### Finding the biaxial strain in the (001) plane that gives Zr3Ta3Ga4 (Amm2) the wanted density

At which biaxial strain in the (001) plane does the density of Zr3Ta3Ga4 (Amm2) reach 10.17 g/cm³, within 0.02 g/cm³? To answer this I ran calculations with PBE in VASP. Only the settings -1.6, -0.8, 0, +0.8 and +1.6 % can be run, and no values in between.

The calculation at 0 %, the first of the series, gave 9.97 g/cm³. With the result too low, I relied on the fact that stretching a crystal usually lowers its density. That points towards -1.6 %, which gave 10.18 g/cm³.

As this is within the tolerance, no further runs were needed. The search took two runs in total. If one interpolates between the runs, a value of exactly 10.17 g/cm³ corresponds to about -1.524 %.